Our aim is a crystal with a mean nearest-neighbour distance of 2.20 Å, within 0.03 Å, among 10 crystals of three elements. We calculate candidates one after the other with SevenNet-0 in SevenNet. The table below lists the mean atomic mass of each candidate, which is already known.

| candidate | mean atomic mass (u) |
|---|---|
| Na3InO2 (Pmmm) | 36 |
| Li2GaAu (F-43m) | 70 |
| Y5Mo2O12 (C2/m) | 44 |
| Mg2Cd3O5 (I-4m2) | 47 |
| HfSi3O8 (P-4m2) | 33 |
| CoNiSi4 (P4/nmm) | 38 |
| GdPd2P2 (I4/mmm) | 86 |
| BaAg2S2 (P-3m1) | 83 |
| In2TeS (R-3m) | 97 |
| TiFeO3 (R3c) | 30 |

The choice follows a trend from earlier results for crystals of three elements: where the mean atomic mass is higher, the mean nearest-neighbour distance is mostly larger. First we calculate TiFeO3 and obtain 1.92 Å. We are below the target and move to a higher mean atomic mass: Mg2Cd3O5, at 47 u, yields 2.12 Å. The result is too low, so we move to a crystal with a higher mean atomic mass: Li2GaAu, with 70 u. It gives 2.71 Å. The search ends without a match. The results so far and the rule that guides the search place the wanted crystal at a mean atomic mass between 47 u and 70 u, but none of the untried candidates falls in that range. The closest result is that of Mg2Cd3O5, at 2.12 Å.